I want the volume per atom of Ga2PN (R3m) to come to 16.058 Å³, within 0.010 Å³, and I search for the strain along [0001] under uniaxial stress that achieves this with MACE-MPA-0 calculations in MACE. You can choose among -2.4, -1.6, -0.8 and 0 %, since these are the settings at which runs can be done.

I start at 0 % and get 16.197 Å³.

The value so far is too high. Since stretching a crystal usually gives it more volume, I know which side to search on, and I try -0.8 % next. It gives 16.138 Å³.

Drawing a straight line through the last two results, I expect the target near -1.88 %. I run the closest available setting, -1.6 %, and get 16.079 Å³.

Still not far enough, although the direction is right. The run at -2.4 % gives 16.024 Å³.

The search ends without a match. The target of 16.058 Å³ lies between the results for -2.4 % and -1.6 %, which are neighbours, yet both miss the tolerance. I report -1.6 % as the closest, with 16.079 Å³. Interpolating linearly between the two gives about -1.91 %.